### Worked exercise: screening crystals of space group Pm-3m for a given density

We searched among 8 crystals of space group Pm-3m for one with a density of 6.8 g/cm³, within 0.2 g/cm³, calculating the density of one candidate at a time with r2SCAN in VASP.

Before any runs were made, the mean atomic mass of every candidate was available, and the table listed it.

```
candidate,mean atomic mass (u)
Ir,192.22
In,114.82
Ag,107.87
La3ScAs4,95.17
Si,28.09
Sr,87.62
B,10.81
Mg3SiO,23.40
```

The choice was guided by earlier results for crystals of space group Pm-3m: among them, a higher mean atomic mass mostly came with a higher density.

For the first candidate, Sr, the calculation gave 2.6 g/cm³. Since the value was below the target, the search moved to a higher mean atomic mass with In, at 114.82 u, which gave 6.8 g/cm³. With the value inside the tolerance around the target of 6.8 g/cm³, this crystal was the answer, found after two runs.